Calculations with rVV10, carried out in the unnamed plane-wave code for one candidate after another, are used to find which of 11 crystals of three elements has an elastic constant C12 of 27 GPa within 1 GPa.

As a starting point, the volume per atom of each candidate is taken from earlier calculations and shown in the table.

```
candidate  structure  volume per atom (Å³)
GaGeTe3        P-31m                 31.02
NbVS4          P-6m2                 19.10
YInP2         P4/mmm                 23.00
B6AsN5           R32                 10.88
Cu2GeCl6         R-3                 21.98
ZrTeSe         P-3m1                 28.67
In2Ge2Te5      P-3m1                 30.80
Ga3InTe4        P3m1                 32.87
Sc2SnTe4        R-3m                 31.71
SnPb2I6        P-3m1                 42.21
NbWSe4         P-6m2                 22.13
```

Previous results for crystals of three elements indicate that a larger volume per atom mostly comes with a lower elastic constant C12. Candidates are chosen with this in mind.

The search starts with SnPb2I6. Its elastic constant C12 is 11 GPa. Being too low, the value points to a smaller volume per atom. Accordingly, Ga3InTe4 (32.87 Å³) is calculated next, giving 19 GPa. The linear estimate from the last two results is a volume per atom of about 23.53 Å³. Closest to this among those left is YInP2 at 23.00 Å³, giving 56 GPa. A linear estimate from the two latest results places the target near a volume per atom of 30.74 Å³. Among the remaining candidates, In2Ge2Te5 (30.80 Å³) is closest, and its result is 28 GPa. The crystal sought is therefore this one, found within the tolerance of the target after four runs.